Which thickness of a film with (110) faces gives ScAl (CsCl type) a work function of 3.97 eV, allowing 0.01 eV? The answer comes from calculations with WC, run in GPAW 26.7.0. Before these calculations, all structures were relaxed with a different method, PBEsol. Runs can only be done at 7.1, 11.8, 16.6 and 21.3 Å. Nothing in between is available.

At 11.8 Å, the first calculation yields 3.81 eV. This is too low, and a single run does not show which way to go. A second run at 16.6 Å gives 3.75 eV. The value moved away from the target. Turning to the other side, at 7.1 Å, gives 3.97 eV. The target of 3.97 eV is met within the tolerance, and the search finishes after three runs.